Calculations with HSE06@PBE, carried out in GPAW, were used to determine the thickness of a film with (110) faces at which the band gap of ZnSe (zinc blende) equals 2.63 eV within 0.01 eV. The geometries used here were obtained from an earlier relaxation with PBE. Calculations are available only at the following settings: 6.1, 8.1, 10.1 and 12.2 Å.

A first calculation at 6.1 Å gives 2.83 eV. The search began at the end of the range of settings. That result exceeded the target, which leaves settings in only one direction. Accordingly, 8.1 Å followed, with a result of 2.76 eV.

Moving further in the same direction, the next run is made at 12.2 Å. It gives 2.55 eV. Since the target falls between the values at 8.1 Å and 12.2 Å, 10.1 Å is chosen next, yielding 2.63 eV. This value lies within the tolerance of the target, and the search stops after four runs.